Calculations with MACE-MPA-0+D3(BJ) in MACE are used to find, among 9 crystals of space group Pmmm, a crystal whose longitudinal speed of sound equals 6.8 km/s to within 0.2 km/s. Only one candidate is calculated at a time.

The volume per atom of each candidate, known from earlier calculations, is listed in the following table.

| candidate | volume per atom (Å³) |
|---|---|
| Cs2Sn2I3Br3 | 43.27 |
| ScAl2InN4 | 10.34 |
| BaSrHfTiO6 | 13.36 |
| Si2GeSnO8 | 9.48 |
| SiGeSn2O8 | 10.49 |
| CsRbO2 | 24.78 |
| TiSiO4 | 9.21 |
| Sc2AlInN4 | 10.95 |
| SiGe2SnO8 | 9.85 |

Among crystals of space group Pmmm, earlier results indicate that the longitudinal speed of sound is mostly lower where the volume per atom is larger. This trend was used in selecting candidates. Starting with SiGeSn2O8, a value of 7.8 km/s is obtained. As the value exceeds the target, a candidate with a larger volume per atom is chosen, namely BaSrHfTiO6 (13.36 Å³), which yields 6.7 km/s. This is within the tolerance of the target, 6.8 km/s, and this crystal is therefore identified as the one sought. The search ended after two runs.